A target volume per atom among crystals of space group P-6

Among 8 crystals of space group P-6, the search looks for one with a volume per atom of 14.31 Å³, within 0.09 Å³. Each candidate is calculated separately with LDA in GPAW.

The mean atomic mass of each candidate is already known and is listed below.

| candidate | mean atomic mass (u) |
|---|---|
| Hf3Co3Si2Ge | 93.45 |
| Ta3Al3N8 | 52.56 |
| Y3Al3NiPd2 | 68.80 |
| Zr3Co3Si2Ge | 64.36 |
| Nb3Al3N8 | 33.69 |
| Hf3Ge3N8 | 61.82 |
| LaYH6O6 | 23.56 |
| V3Al3N8 | 24.70 |

In crystals of space group P-6, the volume per atom is mostly larger when the mean atomic mass is higher, as earlier results show. The search uses this trend to pick candidates.

The first candidate is Ta3Al3N8, with a volume per atom of 13.54 Å³.

Since the value is below the target, a crystal with a higher mean atomic mass is chosen next. This is Hf3Ge3N8, at 61.82 u, and it gives 14.27 Å³.

Hf3Ge3N8 meets the target of 14.31 Å³ with 14.27 Å³, after two runs.